Finding the biaxial strain in the (001) plane that gives Zr11VO24 (Pmm2) a wanted volume per atom

We want the volume per atom of Zr11VO24 (Pmm2) to come to 11.63 Å³, within 0.02 Å³, by changing the biaxial strain in the (001) plane. Calculations with CHGNet 0.3.0+D3(BJ) in the chgnet package show when it does. Keep in mind that runs can be done at 0, +1, +2 and +3 % and nowhere in between.

Start with 0 %: the result is 11.38 Å³. The value is too low. Since stretching a crystal usually gives it more volume, the next setting to try is +1 %, which gives 11.51 Å³. From the last two runs, a linear estimate puts the target at about +1.9 %. At +2 %, the nearest available setting, the result is 11.64 Å³. The result is within the tolerance, so no more runs are needed. The search took three runs.